# Searching crystals that contain oxygen for a wanted effective electron mass

Here it is shown how one of 15 crystals that contain oxygen can be found with an effective electron mass within 0.10 mₑ of 0.67 mₑ. Each calculation is made with r2SCAN+D3(BJ)-ATM in the unnamed plane-wave code and covers a single candidate.

Before the search is started, the known values of band gap for the candidates are listed, taken from earlier calculations.

\begin{tabular}{lr}
\hline
candidate & band gap (eV) \\
\hline
CsKNb2O6 (R3m) & 3.172 \\
TeSeO6 (R-3) & 1.603 \\
LaLuSc2O6 (R3) & 4.862 \\
BaSrZr2O6 (I-42m) & 4.078 \\
Bi4S3O3 (C2) & 1.250 \\
LuYV2O8 (I-4) & 3.059 \\
LaYAl2O6 (P4/mmm) & 3.697 \\
Ti2SiGeO8 (I-4m2) & 3.124 \\
In2O3 (Pbca) & 1.740 \\
Y2TaNbO8 (P1) & 3.204 \\
Zn3CdSiSnO8 (R3m) & 1.786 \\
Ca2PH3O6 (P-62m) & 2.032 \\
ZnSn3O4 (P-1) & 1.196 \\
ZrHf2Si4SnO16 (Immm) & 2.784 \\
AlI3O9 (P6\_3) & 3.988 \\
\hline
\end{tabular}

The choice of candidates can be guided by earlier results for crystals that contain oxygen. In those, the effective electron mass was mostly larger when the band gap was larger.

The first candidate is CsKNb2O6, for which an effective electron mass of 1.37 mₑ is obtained.

This result is too high, so a crystal with a smaller band gap is chosen next: Ca2PH3O6, whose band gap is 2.032 eV. It gives 0.58 mₑ.

The crystal that was sought has thus been found.